Adjusting the share of Se replaced by S to set the volume per atom of Sc2GeSe4 (I-4m2)

Calculations with PBE in VASP were made to find at which share of Se replaced by S the volume per atom of Sc2GeSe4 (I-4m2) would come to 22.051 Å³, with a tolerance of 0.100 Å³. Calculations could be performed at 0, 25, 50, 75 and 100 %, and at these settings alone.

The value obtained in the first run, at 0 %, was 23.848 Å³.

The first run used the extreme setting at one end of the available range, and its value was already too high. Only settings on one side of it could therefore bring the value down, and the next run used 50 %, which gave 22.509 Å³.

A straight line through the last two runs reached the target at about 67 %. The nearest available setting was 75 %, which gave 21.789 Å³.

The results for 50 % and 75 %, two neighbouring settings, bracketed the target of 22.051 Å³ without either lying within the tolerance, so no setting was found. The closest result, 21.789 Å³, came from 75 %. A linear estimate put the crossing at about 66 %.